**Biaxial strain in the (110) plane as a means of setting the strain normal to the plane of La2CoO4 (I4/mmm)**

We seek the biaxial strain in the (110) plane at which the strain normal to the plane of La2CoO4 (I4/mmm) equals 2.216 % to within 0.200 %. The calculations use MACE-MPA-0 as implemented in MACE. Runs are limited to -2, -1, +1 and +2 %, and no intermediate settings are available.

We begin at +2 %, which gives -2.113 %. So far the value is too low. It is known that a crystal that is stretched in a plane usually gets thinner across it. The search therefore moves to +1 %, which gives -1.079 %. Drawing a straight line through the two most recent points gives about -2.2 % for the target. The closest setting we can use is -2 %, and it yields 2.180 %. This lies within the tolerance, and the search is complete after three runs in total.

The following table collects all of these runs in the sequence in which they were performed.

```
strain (%)  normal strain (%)
2                      -2.113
1                      -1.079
-2                      2.180
```